Using optB86b-vdW in VASP, we look for the strain along [001] under uniaxial stress that brings the minimum direct gap of SrCu2O2 (I4_1/amd) to 1.82 eV, with a tolerance of 0.01 eV. The available settings are limited to -2, -1, 0, +1 and +2 %.

Starting at 0 %, the result is 1.87 eV. Since the value is too high and one run shows no direction, we add a run at -1 %. It comes out at 1.91 eV. Drawing a straight line through the last two results, we expect the target near +1.3 %. We take the closest available setting, +1 %, and get 1.82 eV. That is within the tolerance, so the search ends here.